Calculations with EAM in LAMMPS determine the strain along [010] under uniaxial stress at which the volume per atom of FeCo7 (Cmm2) comes to 11.257 Å³, within 0.010 Å³. Calculations are available only at -2, -1, 0, +1 and +2 %.

At +1 %, the first result is 11.205 Å³. With the value too low and given that stretching a crystal usually gives it more volume, the next run uses +2 %. It gives 11.260 Å³. This meets the target within the tolerance, and no further runs are needed. Between the runs, interpolation gives 11.257 Å³ at about +1.95 %.